### Searching crystals that contain boron for a wanted band gap

Here we have 10 crystals that contain boron, and we want the one whose band gap is 3.64 eV, give or take 0.10 eV. The band gap of each candidate gets calculated with HSE06@PBE in GPAW, one after the other. Before any of these calculations, the crystal structures had been relaxed with rev-vdW-DF2, which is another method. For every candidate, we already know the mean atomic mass, listed here:

```
candidate  structure  mean atomic mass (u)
B8AsN7          Fmm2                  16.2
AlB3P2N2          Cm                  18.7
Ga2B2PN3        Pmm2                  29.3
BN               R3m                  12.4
AlBP2           Pmm2                  24.9
B8SbN7          Fmm2                  19.1
B5SbN6            Cm                  21.7
AlB2N3          Fmm2                  15.1
InBN2           Cmm2                  38.4
B8PN7           Fmm2                  13.5
```

Earlier results for crystals that contain boron show that those with a higher mean atomic mass mostly have a smaller band gap, so we use that to choose.

We start with B8SbN7, whose band gap comes out as 1.69 eV. Below the target. Next is BN, whose mean atomic mass is lower at 12.4 u, giving 5.36 eV. A linear estimate from the last two results suggests a mean atomic mass of roughly 15.5 u. The nearest remaining candidate is AlB2N3, with 15.1 u, and it gives 3.63 eV. Here we have it: this crystal is the one we wanted.